This search looks for the thickness of a film with (100) faces at which ZrCuSiAs (P4/nmm) reaches a work function of 4.356 eV, within 0.010 eV. I ran the calculations with RPBE in VASP. The geometries come from a prior relaxation with PBEsol. I can only run calculations at the following settings: 3.6, 5.5, 7.3 and 9.1 Å.

I began with a run at 5.5 Å, which gave 4.447 eV. With the value too high and only one run done, I chose 9.1 Å as a probe. It gave 4.362 eV. The result lies within the tolerance of the target, so no further runs are needed.